Finding the biaxial strain in the (001) plane that gives YCd4PO4 (P4/mmm) a chosen volume per atom

At which biaxial strain in the (001) plane does the volume per atom of YCd4PO4 (P4/mmm) reach 16.98 Å³, to within 0.03 Å³? We answer this with CHGNet 0.3.0 calculations in the chgnet package. Keep in mind that runs can be done only at 0, +0.8, +1.6 and +2.4 %.

We start at +2.4 % and obtain 17.22 Å³. So far the result is too high, and stretching a crystal usually gives it more volume. That points to +0.8 % as the next setting. It gives 16.92 Å³.

The target lies between the results at +0.8 % and +2.4 %, so we try +1.6 %, which lies between them. It gives 17.08 Å³. The target of 16.98 Å³ lies between the results for +0.8 % and +1.6 %, which are neighbours among the available settings. Neither is within the tolerance, so the search ends without a match. +0.8 % comes closest, at 16.92 Å³, and linear interpolation puts the target near +1.10 %.

For reference, here are all the runs in the order they were carried out.

| strain (%) | volume per atom (Å³) |
|---|---|
| 2.4 | 17.22 |
| 0.8 | 16.92 |
| 1.6 | 17.08 |